I looked for the biaxial strain in its plane that brings the ionisation energy of Mg2SnBr6 (single layer) to 6.62 eV, within 0.02 eV, using PBE in Quantum ESPRESSO 7.5 and trying one setting after another. Bear in mind that the calculations can be set up at -3, -1.5, 0, +1.5 and +3 % and at no other settings.

My starting point was 0 %, and the result there was 6.43 eV.
The value was too low. A single run says nothing about the direction, so the second run went to +3 %, where the result was 6.61 eV.
Since this lies within the tolerance, the search was complete after two runs.